# Finding the share of Ge replaced by Si that gives Ge (diamond) the wanted Poisson's ratio

I want to find the share of Ge replaced by Si at which the Poisson's ratio of Ge (diamond) reaches 0.216, within 0.001, using PET-OMat-S calculations in UPET 0.3.1. My runs have to be done at one of 0, 37.5, 50, 87.5 and 100 %.

Starting at 50 %, I get 0.205.

That falls short of the target. I needed a second point to see the direction and took 0 %: 0.200.

The last step went the wrong way, so I went to 87.5 %, on the other side. It gives 0.215.

That matches 0.216 within tolerance. Done.

I list every run so far below, in the order in which it was made.

```
share replaced (%)  Poisson's ratio
50                            0.205
0                             0.200
87.5                          0.215
```